Goal: a minimum direct gap of 1.37 eV, within 0.04 eV. Candidates: 9 crystals that contain selenium. Method: G0W0@PBE in VASP 6.6.1, one candidate per run. Before these calculations, the structures were relaxed with PBE+D3(BJ).

The candidates and their known mean atomic mass are listed here.

| candidate | mean atomic mass (u) |
|---|---|
| Hf3Se5S (P3m1) | 106.93 |
| ScSb3Te4Se2 (Pm) | 107.86 |
| Sn3SeS5 (P3m1) | 66.16 |
| Ga4Se3S (R3m) | 68.48 |
| BiSbTeSe2 (P2/m) | 123.26 |
| WSeS (P-6m2) | 98.29 |
| Mo2TeSe3 (P3m1) | 92.74 |
| ScInTeSe2 (R3m) | 89.06 |
| PtSnSe2S2 (Pm) | 89.31 |

Among crystals that contain selenium, earlier results link mean atomic mass and minimum direct gap. A higher mean atomic mass mostly means a smaller minimum direct gap. We pick candidates on that basis. The first candidate is PtSnSe2S2. Its minimum direct gap comes out as 1.05 eV. The value is too low. A lower mean atomic mass should help, so we try Ga4Se3S (68.48 u). It gives 1.80 eV. The result is above the target. We pick a crystal with a higher mean atomic mass. This is ScInTeSe2, at 89.06 u. It gives 1.36 eV. This is the crystal we were looking for.